We search 11 films with (110) faces for a density of states near the Fermi level of 0.51 states/eV per atom, allowing a tolerance of 0.04 states/eV per atom. Each candidate is treated individually with CP2K at the optB88-vdW level.

Previously calculated values of the mean nearest-neighbour distance are available for all candidates and are reported in the table that follows.

```
candidate,crystal structure,film,mean nearest-neighbour distance (Å)
Zr2Ta3C5(110),–,"8 Å, Zr at the surface",2.064
AlNi(110),CsCl type,8.2 Å,2.446
TaC(110),rock salt,9.5 Å,2.167
TiMoN(110),I4_1md,5.9 Å,1.986
Pd(110),–,"8 Å, Pd at the surface",2.733
Ti2Ta3C5(110),–,"8 Å, Ti at the surface",2.017
NaBi(110),P4/mmm,12.2 Å,3.405
Sc2InS3(110),–,"11 Å, In at the surface",2.587
CuPd2(110),–,"8 Å, Cu at the surface",2.599
ScS(110),–,"11 Å, Sc at the surface",2.534
AgPd2(110),–,"8 Å, Ag at the surface",2.788
```

Among films with (110) faces, previous calculations indicate that a larger mean nearest-neighbour distance generally accompanies a higher density of states near the Fermi level, and the selection is made accordingly.

The search starts with CuPd2(110), which gives 1.38 states/eV per atom. The result being too high, the search proceeds to Ti2Ta3C5(110), whose mean nearest-neighbour distance of 2.017 Å is smaller. It returns 0.37 states/eV per atom. The linear estimate based on the preceding two results gives a mean nearest-neighbour distance of roughly 2.098 Å. We therefore calculate Zr2Ta3C5(110) (2.064 Å), the closest remaining candidate, and obtain 0.27 states/eV per atom. Contrary to the rule of thumb, Zr2Ta3C5(110) moved the result away from the target. Evidently the mean nearest-neighbour distance does not account for everything, and the search goes on. With the result too low, TaC(110) is selected for its larger mean nearest-neighbour distance (2.167 Å). Its calculated value is 0.38 states/eV per atom. A linear estimate places the target at a mean nearest-neighbour distance of about 2.289 Å. Among the candidates still available, AlNi(110) (2.446 Å) lies nearest and returns 0.50 states/eV per atom. With this result, the desired crystal has been found after five runs in total.